### Determination of the biaxial strain in the (11-20) plane yielding a specified mean nearest-neighbour distance for Ga7Sb3P4 (R3m)

Calculations with PBEsol in VASP were used to find the biaxial strain in the (11-20) plane at which Ga7Sb3P4 (R3m) attains a mean nearest-neighbour distance of 2.442 Å, within 0.002 Å. No settings other than -1.5, -0.75, 0, +0.75 and +1.5 % can be used in the calculations.

A first run was made at -1.5 % and gave 2.402 Å. The result up to this point was too low. This, together with the fact that stretching a crystal usually moves its atoms apart, led to 0 % being calculated next, and 2.424 Å was obtained. According to a straight line through the two latest results, the target lies at about +1.23 %. At +1.5 %, the nearest possible setting, 2.441 Å was obtained. The value agrees with the target of 2.442 Å within the tolerance, and the search was therefore stopped after three runs.

A complete list of the runs, arranged in order of execution, is given in the following table.

\begin{tabular}{lr}
\hline
strain (\%) & mean nearest-neighbour distance (Å) \\
\hline
-1.5 & 2.402 \\
0 & 2.424 \\
1.5 & 2.441 \\
\hline
\end{tabular}